**Tuning the Fermi velocity of Fe2SbTe (P-6m2) by strain along [0001] under uniaxial stress**

This study addressed the strain along [0001] under uniaxial stress required for a Fermi velocity of 2.857 ×10⁵ m/s in Fe2SbTe (P-6m2), within 0.010 ×10⁵ m/s. The Fermi velocity was calculated with r2SCAN using VASP. Prior to these calculations, the structures were relaxed with PBEsol. Only the settings -1.6, -0.8, 0, +0.8 and +1.6 % were available for the calculations.

The search began at 0 %, which gave 2.772 ×10⁵ m/s. The result fell short of the target. Since one run could not indicate the direction, a further run followed at +1.6 %, which gave 2.652 ×10⁵ m/s.

A linear estimate based on the last two runs gave about -1.13 %, and the next calculation was made at the nearest setting, -0.8 %. It gave 2.850 ×10⁵ m/s. With this value within the tolerance, the search ended.